Task: find the share of Sr replaced by Mg that gives SrO (rock salt) a density of 4.0 g/cm³, within 0.1 g/cm³. The answer comes from PET-OMAD-S+D3(BJ) calculations done in UPET 0.3.1. A run can be set up at 0, 25, 50, 75 and 100 %, but not at any other setting.

The first setting is 100 %, and it gives 3.7 g/cm³.

An end setting was tried first, and the value it gave lies below the target. The remaining candidates are therefore all on one side. 75 % is next and yields 4.0 g/cm³.

This is within the tolerance, and the search ends after two runs.